Screening of crystals of space group Cmmm for a given density

The question is which of 9 crystals of space group Cmmm has a density of 12.64 g/cm³, within 0.30 g/cm³. The density is calculated for one candidate at a time with PBEsol+D3(BJ) in GPAW 26.7.0.

The following table lists the candidates with their previously known mean atomic mass.

\begin{tabular}{lr}
\hline
candidate & mean atomic mass (u) \\
\hline
TaW & 182.39 \\
Ge & 72.63 \\
CuPd & 84.98 \\
NbW & 138.37 \\
TiSi & 37.98 \\
WMo & 139.90 \\
TiW & 115.85 \\
TiNb & 70.39 \\
NbRu & 96.99 \\
\hline
\end{tabular}

Earlier results show a trend for crystals of space group Cmmm: those with a higher mean atomic mass mostly have a higher density. Candidates are chosen with this in mind.

1. The search starts with TiSi, for which the calculation gives 4.67 g/cm³.
2. As the value is too low, a candidate with a higher mean atomic mass is selected, namely TiW, with 115.85 u. Its result is 12.77 g/cm³.

The result matches the target of 12.64 g/cm³ within the tolerance, so this crystal is the one sought, found after two runs.